Among 12 films that contain tin, the aim is to find one whose surface energy is 0.761 J/m², within 0.030 J/m². Each candidate is calculated in turn with PET-OMat-S using UPET 0.3.1.

Earlier calculations provide the mean nearest-neighbour distance for all candidates, shown in the table.

| candidate | crystal structure | film | mean nearest-neighbour distance (Å) |
|---|---|---|---|
| Mg2SnO4(010) | Pbam | 4.9 Å | 1.93 |
| Mg2SnS3(10-10) | P-3m1 | 6.6 Å | 2.45 |
| GeSn4Te5(100) | I4 | 4.9 Å | 2.86 |
| SiGe3SnPb2C(010) | Amm2 | 20.7 Å | 2.38 |
| PtSnSe(001) | P2_13 | 6.4 Å | 2.54 |
| SnPb2TeSe2(010) | Immm | 13.1 Å | 2.94 |
| Si3Ge3Sn2C2(010) | Cm | 7.5 Å | 2.09 |
| Sn2SeS3(110) | Imm2 | 15.7 Å | 2.59 |
| Ni3Sn4(001) | C2/m | 10.0 Å | 2.57 |
| SnS2(110) | I-42d | 8.1 Å | 2.36 |
| CdSn2Te3(10-10) | P-3m1 | 15.5 Å | 2.99 |
| Rb2SnO2(100) | P2_12_12_1 | 11.8 Å | 2.38 |

The choice is guided by a trend seen in earlier results for films that contain tin: those with a larger mean nearest-neighbour distance mostly show a lower surface energy.

The search starts with PtSnSe(001), whose surface energy comes out as 0.335 J/m².

To bring the value up, a crystal with a smaller mean nearest-neighbour distance is chosen: Si3Ge3Sn2C2(010), at 2.09 Å. It gives 0.765 J/m².

This is the crystal the search was looking for, found after two runs.